Goal: find, among 11 crystals of three elements, a crystal with a minimum direct gap of 3.7 eV, within 0.2 eV. We run HSE06@PBE in GPAW on one candidate at a time. Before any of this, the crystal structures were relaxed using r2SCAN.

For guidance, this is the known mean atomic mass of each candidate:

```
candidate,structure,mean atomic mass (u)
Li2GeO3,Cmc2_1,22.42
CdSiAs2,I-42d,72.58
ZnSnO3,R-3,46.42
Ga2HgSe4,I-4,93.70
YAlO3,P6_3/mmc,32.78
Al2SbAs,P-4m2,62.66
Na2SnCl6,Fm-3m,41.93
Si7SnC8,P3m1,25.71
GaBAs2,P-4m2,57.59
AgNbO3,P4/mbm,49.75
Al2InAs3,Imm2,65.59
```

So to pick the next candidate, we lean on what earlier results show for crystals of three elements: those with a higher mean atomic mass mostly have a smaller minimum direct gap. We begin with GaBAs2 and get a minimum direct gap of 1.4 eV. This is too low. A crystal with a lower mean atomic mass is next. This is Si7SnC8, with a mean atomic mass of 25.71 u. It gives 3.6 eV. That's within the tolerance of the target, so we have found our crystal.